The entropy at 298 K of CdS (wurtzite) is to be brought to 39.99 J/(K·mol of atoms), within 0.30 J/(K·mol of atoms), by adjusting the share of Cd replaced by Hg. Each run is a PBEsol calculation in VASP 6.6.1. The available runs are limited to the settings 0, 25, 50 and 75 %.

The initial run is made at 75 % and gives 42.09 J/(K·mol of atoms).

At the extreme setting used first, the value was too high. This leaves only the settings on one side to be tried. The run at 50 % gives 40.18 J/(K·mol of atoms).

The result meets the target within the tolerance, and the search stops here, after two runs.